The task is to find which of 10 crystals that contain silicon has a minimum direct gap of 2.931 eV, within 0.100 eV. For this, the minimum direct gap of one candidate after another is calculated with LAK, using VASP.

From earlier calculations, the volume per atom is already available for every candidate. These values are shown below.

| candidate | structure | volume per atom (Å³) |
|---|---|---|
| HfPtSi | half-Heusler | 18.90 |
| Si7Sn | Pm | 22.15 |
| Si3Ge | P3m1 | 21.22 |
| Si3SnO8 | C2/m | 8.87 |
| SiC7 | P-43m | 6.94 |
| GeSiC2 | P-4m2 | 11.37 |
| HfSi2SnO8 | Immm | 10.08 |
| SiGe2 | I4_1/amd | 22.80 |
| SnSiO4 | P2 | 14.12 |
| ZrSiO4 | P-42_1m | 10.35 |

The choice of candidates can be guided by earlier results for crystals that contain silicon. In those, the minimum direct gap was mostly smaller when the volume per atom was larger. The search is started with SiC7. Its minimum direct gap comes out as 3.657 eV. The value is too high. The next candidate is therefore ZrSiO4, whose volume per atom of 10.35 Å³ is larger, and 3.268 eV is found for it. From the last two results, a straight line suggests a volume per atom of about 13.30 Å³. The candidate closest to this is SnSiO4, with 14.12 Å³, and a value of 2.917 eV is found. This crystal is therefore the one that was looked for, and the search is complete.